For TiO2 (Pbcn), the biaxial strain in the (010) plane is sought at which the mean nearest-neighbour distance equals 1.8603 Å to within 0.0020 Å. The runs were made in VASP with PBE. Runs are possible at -3, -1.5, 0, +1.5 and +3 % and at no other settings.

A first run was made at 0 %, giving 1.8799 Å. Because stretching a crystal usually moves its atoms apart, a value that is too high indicates on which side the next setting should lie. The run is therefore made with -3 %. It gives 1.8609 Å. This agrees with the target of 1.8603 Å within the tolerance. The search is therefore completed, after two runs.